Which of the crystals that contain phosphorus has the minimum optical phonon frequency we are after?

The task is to find which of 8 crystals that contain phosphorus has a minimum optical phonon frequency of 245.35 cm⁻¹, within 3.00 cm⁻¹. We shall calculate the minimum optical phonon frequency with r2SCAN in the unnamed code, taking one candidate after another. Earlier calculations give the volume per atom for every candidate, as shown here.

| candidate | volume per atom (Å³) |
|---|---|
| LiFeP (P4/nmm) | 13.128 |
| Ga4SbP3 (Cm) | 22.192 |
| CuSi2P3 (Imm2) | 17.852 |
| In6SbAs4P (P3m1) | 29.118 |
| Al3B2AsP4 (R3m) | 17.436 |
| In7Sb2As4P (R3m) | 29.962 |
| Al3GaIn2P6 (P3m1) | 22.162 |
| Y3ZnTlP4 (P-43m) | 30.193 |

We can use earlier results for crystals that contain phosphorus here: those with a larger volume per atom mostly have a lower minimum optical phonon frequency, so this guides the choice.

1. The first candidate is In7Sb2As4P. Its minimum optical phonon frequency comes out as 22.87 cm⁻¹.
2. Since the value is too low, we look for a smaller volume per atom. Al3B2AsP4 has 17.436 Å³, and its result is 67.77 cm⁻¹.
3. The result is below the target, so the next candidate should have a smaller volume per atom. We choose LiFeP, with 13.128 Å³, and get 246.63 cm⁻¹.

That is close enough to the target of 245.35 cm⁻¹, so the search ends with this crystal.